A search among crystals of space group P4mm for a given formation energy

The search covers 12 crystals of space group P4mm, with a formation energy of -3.3177 eV/atom, within 0.0700 eV/atom, as the aim. One candidate at a time is calculated with PBE in SIESTA.

Earlier calculations supply the mean nearest-neighbour distance of the candidates, which the table below collects.

| candidate | mean nearest-neighbour distance (Å) |
|---|---|
| Fe3PdPt | 2.623 |
| Ca2Hg2SbAs | 2.860 |
| Ge3Sb5 | 2.801 |
| Ti2ZnPt | 2.706 |
| Al3CuPtRh3 | 2.581 |
| CuBiO2 | 2.148 |
| MnZnAlCu | 2.579 |
| CaZrO3 | 2.103 |
| Zn4SnTe4Se | 2.850 |
| Al3Ni3CuPt | 2.503 |
| YTaCu2Si4 | 2.545 |
| SrSn2PbO6 | 2.192 |

In crystals of space group P4mm, as earlier results show, the formation energy mostly rises with the mean nearest-neighbour distance, being higher where the mean nearest-neighbour distance is larger, and the choice follows this.

1. The calculation for CuBiO2, taken first, yields -0.6987 eV/atom.
2. Too high. Moving to a smaller mean nearest-neighbour distance, the next candidate is CaZrO3 (2.103 Å), which gives -3.3554 eV/atom.

With this value inside the tolerance, the search is complete after two runs.